### Picking a crystal from the sheets that contain tantalum by its work function

I am searching 15 sheets that contain tantalum for a work function of 5.490 eV, within 0.060 eV, calculating one candidate at a time with PBE+D3(BJ) in GPAW 26.7.0.

From earlier calculations I already have the mean nearest-neighbour distance of each candidate:

| candidate | form | mean nearest-neighbour distance (Å) |
|---|---|---|
| Ta3Br8 | 2 layers | 2.63 |
| HfTaTe4 | single layer | 2.82 |
| TaSe2 | parallel, Se over Se | 2.60 |
| TaNbO4 | single layer | 2.03 |
| Ta2ZnS4 | 2 layers | 2.47 |
| ZrHf2TaSe8 | 2 layers | 2.64 |
| Hf3TaSe7S | single layer | 2.59 |
| LiTa2S4 | single layer | 2.47 |
| TaWS4 | single layer | 2.43 |
| TaBiSe4 | 2 layers | 2.63 |
| TaWSe2S2 | single layer | 2.48 |
| Ta2WS6 | 2 layers | 2.43 |
| TaS2 | turned 180°, S over a hollow | 2.47 |
| HfTaSe4 | 3 layers | 2.62 |
| TaNbPdS6 | single layer | 2.41 |

Among sheets that contain tantalum, a larger mean nearest-neighbour distance has mostly gone with a smaller work function in earlier results, so I let that guide the choice.

Starting with TaNbO4, I get a work function of 6.861 eV.

Above target. Next candidate: TaNbPdS6, mean nearest-neighbour distance 2.41 Å, which is larger. It gives 5.604 eV.

That is too high, so next is a crystal with a larger mean nearest-neighbour distance: Ta2WS6, at 2.43 Å. It gives 5.933 eV.

The rule of thumb fails for Ta2WS6: the result moved away from the target. There is more to it than the mean nearest-neighbour distance. To bring the value down I chose Hf3TaSe7S, whose mean nearest-neighbour distance of 2.59 Å is larger. Its result is 4.972 eV.

By a straight line through the last two points, the target lies at a mean nearest-neighbour distance of about 2.50 Å. Of the candidates left, TaWSe2S2 is closest with 2.48 Å. It gives 5.548 eV.

That matches 5.490 eV within tolerance, so I have my crystal.